We ask at which biaxial strain in the (0001) plane the volume per atom of Ni2Pt (P-3m1) reaches 12.417 Å³, within 0.020 Å³. We answer this with MEAM calculations in LAMMPS. Calculations are available only at -3, -2, -1 and 0 %.

The first run, at 0 %, gives 12.558 Å³.

The current result is too high. It is known that stretching a crystal usually gives it more volume. This points to −2 %, which yields 12.294 Å³.

A linear estimate from the last two runs points to about −1.1 %. We run the closest available setting, −1 %. This yields 12.426 Å³.

It matches 12.417 Å³ within the tolerance. The search ends after three runs.